For Li2V3MnO8 (R3m), the pressure is varied until the density reaches 4.17 g/cm³ within 0.01 g/cm³. Each run is a PBE calculation in VASP. No values are stored for settings other than 0, 2, 4 and 8 GPa.

Starting at 8 GPa gives a value of 4.27 g/cm³.

It is known that pressure raises the density. With the current value too high, the next setting is 2 GPa, and it gives 4.11 g/cm³.

A straight line through the last two runs reaches the target at about 4.2 GPa. The nearest available setting is 4 GPa, which gives 4.16 g/cm³.

This is within the tolerance, so the search ends here.